**The ionisation energy we want: a search through films that contain phosphorus**

Among 15 films that contain phosphorus, I look for one with an ionisation energy of 5.03 eV, within 0.05 eV, calculating one candidate at a time with PBE in Quantum ESPRESSO 7.5. We already have the band gap for every candidate from earlier calculations. They are:

| candidate | crystal structure | film | band gap (eV) |
|---|---|---|---|
| Ga2In3P5(100) | I-4m2 | 4.1 Å | 1.38 |
| AlB2P3(11-20) | P3m1 | 8.5 Å | 0.48 |
| Al2In3As2P3(11-20) | R3m | 4.1 Å | 1.91 |
| Al2Ga2AsP3(11-20) | R3m | 9.8 Å | 0.98 |
| In5As3P2(11-20) | R3m | 4.3 Å | 1.64 |
| In3AsPN(11-20) | P3m1 | 6.1 Å | 0.39 |
| Al2InSbP2(010) | – | 12 Å, Sb at the surface | 0.32 |
| Al3In3Sb2AsP3(10-10) | P31m | 12.6 Å | 0.67 |
| ZnGeAsP(11-20) | R3m | 4.0 Å | 1.17 |
| Sr2ZnCdP2F2(100) | – | 8 Å, Cd at the surface | 0.47 |
| Mg2PCl(11-20) | P3m1 | 5.9 Å | 1.12 |
| Ga2SbP(100) | Pmn2_1 | 4.1 Å | 1.62 |
| AlGaInP3(010) | Cm | 4.0 Å | 2.03 |
| GaIn2As2P(100) | I-4m2 | 8.4 Å | 0.90 |
| ZnP2O6(001) | C2/c | 4.7 Å | 2.75 |

Among films that contain phosphorus, a larger band gap mostly goes with a higher ionisation energy, according to earlier results. That guides which candidate I try.

1. Al2Ga2AsP3(11-20) goes first, at 5.41 eV.
2. Since the result lies above the target, I pick Al3In3Sb2AsP3(10-10), whose band gap is smaller at 0.67 eV. It gives 4.65 eV.
3. The linear estimate from the last two results points to a band gap of about 0.82 eV. GaIn2As2P(100) is nearest among those left, with 0.90 eV, and comes out at 4.96 eV.

The search stops here. Going by the results and the rule that guides the search, the crystal we want has a band gap from 0.90 eV to 0.98 eV. No remaining candidate falls there, and the nearest value I find is 4.96 eV, for GaIn2As2P(100).